## Search among crystals that contain indium for a target minimum direct gap

Starting from 12 crystals that contain indium, candidates were calculated one by one with LDA in GPAW to find one with a minimum direct gap of 1.9 eV, within 0.1 eV. The structures used here had first been relaxed with r2SCAN. The following table lists the mean atomic mass of each candidate, which was known before any calculation.

```
candidate,structure,mean atomic mass (u)
GaInAg2S4,I-42m,66.07
InBAsP,Pmn2_1,57.88
GaIn3O6,R3,51.02
LiInO2,R-3m,38.44
InSb2BrO4,P4/mmm,62.78
Cs3RbLi2In2I12,R3m,112.53
AlGaInN3,P6_3mc,42.26
In4GeO8,C2/m,50.76
InAlSb2,R3m,96.33
Sc2In2As3F3,C2,60.13
Al3InP4,Pm,39.96
AlInO3,R-3,37.96
```

In earlier results for crystals that contain indium, those with a higher mean atomic mass mostly had a smaller minimum direct gap, and this trend guided the search.

The first candidate was InBAsP, with a minimum direct gap of 0.2 eV. Since the value was too low, AlInO3 was calculated next, as its mean atomic mass of 37.96 u was lower. The result was 2.8 eV. A linear estimate from the last two results placed the target near a mean atomic mass of 44.86 u. The closest remaining candidate was AlGaInN3, at 42.26 u, which gave 1.0 eV. The result was below the target, and the next candidate was chosen with a lower mean atomic mass. This was LiInO2 (38.44 u), which gave 1.9 eV. With this, the crystal matching 1.9 eV had been found, after four runs.